Among 12 crystals that contain mercury, we seek a crystal whose density equals 5.5 g/cm³ to within 0.2 g/cm³. Candidates are calculated one after the other with PBE, using VASP.

Known values of the mean atomic mass for the candidates are as follows.

```
candidate,structure,mean atomic mass (u)
Hg2Pd,Pnnm,169.20
Hg2O,Cmcm,139.06
Hg2O,P-6m2,139.06
HoHgF4,P4/mmm,73.59
Be7Hg,Fm-3m,32.96
VHg,rock salt,125.77
Co2HgSe2,I4/mmm,95.28
Hg2ICl,P4/mmm,140.88
NaHgF3,cubic perovskite,56.11
HgOs,rock salt,195.41
InHgSe,P4/mmm,131.46
CdHg2Te3,P6_3mc,149.40
```

In earlier results for crystals that contain mercury, the mean atomic mass and the density mostly rise together, a higher mean atomic mass corresponding to a higher density. This trend directs the search. CdHg2Te3 is calculated first and gives 6.8 g/cm³. Being above the target, the result points to a crystal with a lower mean atomic mass. For InHgSe, with 131.46 u, the calculation gives 6.4 g/cm³. A straight line through the last two results places the target at a mean atomic mass of about 91.09 u. Of the remaining candidates, Co2HgSe2 comes nearest (95.28 u), and it gives 6.9 g/cm³. The rule of thumb fails for Co2HgSe2, whose result moved away from the target. Factors other than the mean atomic mass evidently contribute, and further candidates are examined. Since the value is too high, the search moves to a lower mean atomic mass and takes HoHgF4 (73.59 u), which yields 9.1 g/cm³. The result for HoHgF4 moved away from the target, contrary to the rule of thumb, so the mean atomic mass alone does not determine the outcome. The search continues. Since the value is too high, the search moves to a lower mean atomic mass and takes Be7Hg (32.96 u), which yields 5.4 g/cm³. With this result the search among the crystals is complete, after five runs.